The target is a work function of 4.4 eV, within 0.1 eV, among 10 films that contain silicon. The work function is obtained for one candidate at a time from PBE calculations in the unnamed code. Values of the mean nearest-neighbour distance, known from earlier calculations, are tabulated below for all candidates.

```
candidate	crystal structure	film	mean nearest-neighbour distance (Å)
SiGe2Pb3C6(10-10)	P31m	10.4 Å	2.000
LaSiGe(100)	I-4m2	8.6 Å	2.668
TaCo3Ir3Si3Ge2(100)	–	14 Å, Ta at the surface	2.393
BaSrSi4(110)	C222_1	20.0 Å	2.673
NiPtSi(11-20)	P3m1	3.9 Å	2.288
CoNiSi2(110)	Pmm2	4.4 Å	2.305
HfSi2(110)	Cmcm	10.7 Å	2.528
TiSi(010)	Cmmm	16.8 Å	2.641
NiSi(100)	Pnma	5.2 Å	2.284
GdPdRuSi2(100)	I-4m2	8.2 Å	2.519
```

In earlier results for films that contain silicon, the mean nearest-neighbour distance and the work function mostly move in opposite directions: a larger mean nearest-neighbour distance goes with a smaller work function. This is used to select candidates.

For LaSiGe(100), the first candidate, the calculated work function is 3.1 eV. As the value falls short of the target, the next candidate is chosen with a smaller mean nearest-neighbour distance. This is NiSi(100) (2.284 Å), which yields 4.9 eV. A straight line through the last two results puts the target at a mean nearest-neighbour distance of about 2.391 Å. Of the remaining candidates, TaCo3Ir3Si3Ge2(100) comes nearest (2.393 Å), and it gives 4.1 eV. A straight line through the last two results puts the target at a mean nearest-neighbour distance of about 2.352 Å. Of those left, CoNiSi2(110) comes nearest (2.305 Å), and it gives 4.9 eV. The search ends here without a match. Taken together with the guiding rule, the results so far place the mean nearest-neighbour distance of the wanted crystal between 2.305 Å and 2.393 Å, yet none of the untried candidates falls in this interval. The closest result, obtained after four runs, was that of TaCo3Ir3Si3Ge2(100), at 4.1 eV.